### A wanted ionisation energy among films with (100) faces: search notes

Among 14 films with (100) faces, I want the one whose ionisation energy comes to 4.2 eV within 0.1 eV. The ionisation energy is calculated with PBE in the unnamed code, candidate by candidate.

The band gap of every candidate is known from earlier calculations. I list them here.

| candidate | crystal structure | film | band gap (eV) |
|---|---|---|---|
| Zn2CdO3(100) | Cmc2_1 | 15.4 Å | 0.7 |
| InHO2(100) | Pmn2_1 | 13.3 Å | 1.5 |
| PbSbClO2(100) | Cmcm | 11.4 Å | 1.9 |
| Sr4As2O(100) | I4/mmm | 4.9 Å | 0.7 |
| CdSO4(100) | Pmn2_1 | 9.9 Å | 2.8 |
| TiS2(100) | Pca2_1 | 12.2 Å | 0.7 |
| SrClF(100) | P4/nmm | 6.2 Å | 5.2 |
| GaAlAs2(100) | Pmn2_1 | 6.1 Å | 0.4 |
| La4S3N2(100) | Pnnm | 10.2 Å | 1.1 |
| GaCuS2(100) | Pmn2_1 | 5.7 Å | 1.0 |
| SiGe6(100) | C2/m | 16.3 Å, H-capped | 0.6 |
| ZnSnN2(100) | Pca2_1 | 5.9 Å | 0.5 |
| Si3Ge(100) | C2 | 10.1 Å, H-capped | 0.3 |
| Mg2SnO4(100) | Pbam | 10.4 Å | 1.8 |

I go by a trend from earlier results for films with (100) faces: the ones with a larger band gap mostly also have a higher ionisation energy. I start with PbSbClO2(100): 6.1 eV. Since the value is too high, I pick GaAlAs2(100), whose band gap is smaller at 0.4 eV. Result: 5.2 eV. The result is too high. Next is Si3Ge(100), with a band gap of 0.3 eV, which is smaller. It gives 4.2 eV. This is the crystal I was looking for, and the search ends after three runs.